Suppose we need Sb2TeSe2 (single layer) with a film height of 6.805 Å, within 0.010 Å. Which biaxial strain in its plane achieves this? Calculations with LDA in VASP 6.6.1 will tell. Calculations are available only at the following settings: -1.6, -0.8, 0, +0.8 and +1.6 %.

A first calculation at 0 % returns 6.901 Å.

So far the value is above the target. A second point at +1.6 % gives 6.782 Å.

The target lies between the results at 0 % and +1.6 %, so we try +0.8 %, which lies between them. It gives 6.841 Å.

Since +0.8 % and +1.6 % are neighbours and their results straddle 6.805 Å without either falling within the tolerance, no available setting fits. The best we can do is +1.6 %, at 6.782 Å. Drawing a straight line between the two results, the target is reached at about +1.29 %.